Search among 8 crystals that contain sulfur for a maximum atomic spin moment of 0.717 μB, within 0.020 μB. Method: PBE in VASP 6.6.1, one candidate per run. The crystal structures were relaxed beforehand with PBE+D3(BJ). The density of states near the Fermi level of each candidate is known from earlier calculations:

```
candidate  structure  DOS within 0.2 eV of the Fermi level (states/eV per atom)
TaReSe2S2       P3m1                                                       0.73
VWSeS3          P3m1                                                       0.34
VSnSeS3         P3m1                                                       0.54
VSn2S6         P-3m1                                                       0.30
VBiS4          P-6m2                                                       0.69
VMoSeS3         P3m1                                                       0.34
ZrVS4          P-6m2                                                       0.33
TaReSe2S2      P-6m2                                                       0.67
```

Among crystals that contain sulfur, a higher density of states near the Fermi level mostly goes with a smaller maximum atomic spin moment, according to earlier results. The search uses this. Starting with ZrVS4, the calculation gives 0.806 μB. Above target. VWSeS3, whose density of states near the Fermi level is higher at 0.34 states/eV per atom, gives 0.725 μB. This crystal is the one sought. Search complete.